Using PBE in GPAW, we determine the pressure at which In3BP4 (P-43m) attains a density of 4.60 g/cm³, to within 0.01 g/cm³. We compute this quantity only at 0, 0.5, 1, 1.5 and 2 GPa.

Starting at 0 GPa, we obtain a value of 4.54 g/cm³. With the current value too low, we turn to 0.5 GPa, because pressure raises the density. This run yields 4.57 g/cm³. The straight line through the two most recent points crosses the target at roughly 1.00 GPa. Running at 1 GPa, as close as the settings allow, gives 4.60 g/cm³. With this value inside the tolerance around the target of 4.60 g/cm³, the search concludes.